Searching crystals of space group R3m that contain iodine for a given formation energy

Which of 14 crystals of space group R3m that contain iodine has a formation energy of -0.2761 eV/atom, to within 0.0300 eV/atom? The formation energy is calculated with PBE in GPAW, one candidate at a time.

Each candidate has a known mean nearest-neighbour distance from earlier calculations. They are as follows.

```
candidate    mean nearest-neighbour distance (Å)
LiGaAsI                                    2.579
CuAgIBr                                    2.600
CaNiPI                                     2.652
AlAuAsI                                    2.514
Zr2Fe2AsI                                  2.530
CaMgPI                                     2.828
In2GeI3Cl3                                 2.687
LiAgIBr                                    2.855
KAgIBr                                     3.099
Cs2GaTlI3F3                                2.790
NaAgIBr                                    2.972
CaZnPI                                     2.729
RbAgIBr                                    3.143
Tl2GeI3Cl3                                 2.712
```

For crystals of space group R3m that contain iodine, earlier results link a larger mean nearest-neighbour distance with a lower formation energy in most cases. That trend steers the choice of candidate.

Starting with RbAgIBr, the result is -0.9928 eV/atom. The result falls short. Choosing a smaller mean nearest-neighbour distance leads to Tl2GeI3Cl3 (2.712 Å), which gives -0.7105 eV/atom. Since the value is too low, AlAuAsI is chosen for its smaller mean nearest-neighbour distance of 2.514 Å. Its result is -0.2673 eV/atom. This is the crystal that was looked for, so the search ends here.